# The volume per atom of Cs2InAuBr6 (Fm-3m) as a function of pressure

For Cs2InAuBr6 (Fm-3m), we want the pressure at which its volume per atom equals 32.0 Å³ within 0.1 Å³. Runs with rev-vdW-DF2 in CP2K 2026.2 settle this. The settings available for the runs were 0, 0.5, 1 and 2 GPa, and no others.

The search begins at 0 GPa, with a result of 33.9 Å³.

The value so far is too high. Since pressure lowers the volume per atom, the next setting should lie on the side that corrects this, so we try 0.5 GPa, which gives 33.4 Å³.

From the last two runs, a linear estimate gives about 1.90 GPa. We take the nearest available setting, 2 GPa, and obtain 32.0 Å³.

The result is within the tolerance, so the search is complete after three runs in total.